So, for GaInSbAs (C2/m): which pressure brings its lattice parameter a to 5.809 Å, to within 0.006 Å? We'll work it out with PBEsol, using VASP 6.6.1. The runs are limited to 0, 2, 4 and 6 GPa, with nothing in between.

Our first run is at 0 GPa, and it comes out at 5.939 Å. We know that pressure usually shortens the lattice parameters. With the current value too high, the sensible next step is 4 GPa, and that gives 5.849 Å. A linear estimate based on the last two runs says about 5.8 GPa. The nearest setting we have is 6 GPa, giving 5.812 Å. That's within the tolerance of the target, so we can stop here.